**A survey of crystals of space group P-1 in pursuit of a target formation energy**

The task is to find, among 15 crystals of space group P-1, one whose formation energy equals -0.8522 eV/atom to within 0.0800 eV/atom. Candidates are calculated one after another with PBEsol, using the unnamed plane-wave code. The candidates are listed below together with their mean atomic mass, which is known beforehand.

| candidate | mean atomic mass (u) |
|---|---|
| MgMnW2O8 | 47.91 |
| ZrHfTi2Si4 | 59.72 |
| LuTa4AgO12 | 66.59 |
| LuNb4AgO12 | 47.03 |
| ZrGe2SnO8 | 40.27 |
| RbAuI2Br | 123.23 |
| SrCaMg2O8 | 25.36 |
| HfTa2Nb2C5 | 78.63 |
| CsKAs2F12 | 34.36 |
| Sr2SeSO6 | 38.23 |
| Y2Sc4As3Te3 | 80.43 |
| ZrTa8Nb | 163.17 |
| Ta2NbWO8 | 63.89 |
| NbAlO4 | 30.65 |
| LuV4AgO12 | 37.70 |

Among crystals of space group P-1, previous calculations indicate that a higher mean atomic mass usually goes with a higher formation energy. This trend informs which candidate to examine next.

The first candidate is Y2Sc4As3Te3, whose formation energy comes out as -1.4193 eV/atom.

The result falls short of the target, and the search turns to a higher mean atomic mass. The choice is RbAuI2Br, at 123.23 u, which yields -0.8886 eV/atom.

With this value close to -0.8522 eV/atom, the search has found its crystal after two runs.